We are looking for a crystal with a change in volume per atom of 0.515 %, within 0.060 %, among 11 germanium-doped crystals that contain tellurium. The change in volume per atom of each candidate is calculated with HSE06 in the unnamed code, one by one. The table below collects the distance to the site's neighbours of each candidate, taken from earlier calculations.

```json
[
  {"candidate": "GaCd2AgTe4", "crystal structure": "I-42m", "defect": "Ge-doped, cell of 32 atoms", "mean distance to neighbours (Å)": 2.74},
  {"candidate": "SnTe", "crystal structure": "rock salt", "defect": "Ge-doped, cell of 32 atoms", "mean distance to neighbours (Å)": 2.92},
  {"candidate": "Sn2Pb4Te5Se", "crystal structure": "P3m1", "defect": "Ge-doped, cell of 36 atoms", "mean distance to neighbours (Å)": 3.14},
  {"candidate": "In3CuP2Te2", "crystal structure": "P-4m2", "defect": "Ge-doped, cell of 32 atoms", "mean distance to neighbours (Å)": 2.59},
  {"candidate": "GaTe", "crystal structure": "rock salt", "defect": "Ge-doped, cell of 54 atoms", "mean distance to neighbours (Å)": 2.94},
  {"candidate": "MgTe", "crystal structure": "wurtzite", "defect": "Ge-doped, cell of 36 atoms", "mean distance to neighbours (Å)": 2.76},
  {"candidate": "GaAgTe2", "crystal structure": "I-42d", "defect": "Ge-doped, cell of 32 atoms", "mean distance to neighbours (Å)": 2.75},
  {"candidate": "InTe", "crystal structure": "rock salt", "defect": "Ge-doped, cell of 32 atoms", "mean distance to neighbours (Å)": 3.03},
  {"candidate": "Cu2HgSiTe4", "crystal structure": "I-42m", "defect": "Ge-doped, cell of 40 atoms", "mean distance to neighbours (Å)": 2.62},
  {"candidate": "In3AgP2Te2", "crystal structure": "P-4m2", "defect": "Ge-doped, cell of 32 atoms", "mean distance to neighbours (Å)": 2.60},
  {"candidate": "Ga2TeSe2", "crystal structure": "I4_1md", "defect": "Ge-doped, cell of 40 atoms", "mean distance to neighbours (Å)": 2.61}
]
```

Earlier results for germanium-doped crystals that contain tellurium offer a useful guide: those with a larger distance to the site's neighbours mostly have a smaller change in volume per atom.

Ge-doped MgTe goes first, and its change in volume per atom comes out at −0.321 %.

The value lies below the target. A crystal with a smaller distance to the site's neighbours should help, so Ge-doped Cu2HgSiTe4 (2.62 Å) is next, giving 0.458 %.

This is the crystal we were looking for.